Goal: a density of states near the Fermi level of 0.552 states/eV per atom for Ta2Se3S (P3m1), within 0.005 states/eV per atom, set by share of Se replaced by Te. All runs are PBE+D3(BJ) calculations in GPAW 26.7.0. Calculations can be set up at 0, 33.3, 66.7 and 100 % and at no other settings.

A first calculation at 100 % yields 0.576 states/eV per atom.

The first run already used a setting at the end of the range, and its value came out too high. That leaves only the settings on one side of it, so the next run uses 66.7 %. It gives 0.554 states/eV per atom.

That meets the target within the tolerance. The search stops here after two runs.